**Identifying a crystal with a prescribed formation energy among crystals that contain aluminium**

Which of 12 crystals that contain aluminium has a formation energy of −2.4329 eV/atom, within a tolerance of 0.0200 eV/atom? To answer this, the formation energy of individual candidates is calculated in turn with optPBE-vdW in VASP 6.6.1.

Earlier calculations provide the mean nearest-neighbour distance for every candidate. These values are collected below.

```
candidate,mean nearest-neighbour distance (Å)
Al3Ru2 (P-3m1),2.514
Al5InAs6 (C222),2.504
Mn2Al (I4/mmm),2.423
Al3NiIrRu (P3m1),2.549
ZnAlPSe (R3m),2.399
Zn4AlGaAg2Se8 (Amm2),2.486
ZnAlSbSe (R3m),2.548
Y2AlCu3O6 (C2/m),1.936
Zn2AlAgTe4 (I-42m),2.690
TiNb2AlC2 (P6_3/mmc),2.292
AlAuTe2 (I-42d),2.703
Al3Ni2 (P-3m1),2.453
```

As earlier results for crystals that contain aluminium show, those with a larger mean nearest-neighbour distance mostly have a higher formation energy as well, and this relationship informs the order in which candidates are examined. The calculation for ZnAlPSe, taken first, gives −0.7128 eV/atom. This value is too high, so a crystal with a smaller mean nearest-neighbour distance is considered next: Y2AlCu3O6, whose mean nearest-neighbour distance is 1.936 Å. It gives −2.4452 eV/atom. With this result, the crystal sought has been found, the target of −2.4329 eV/atom having been met after two runs.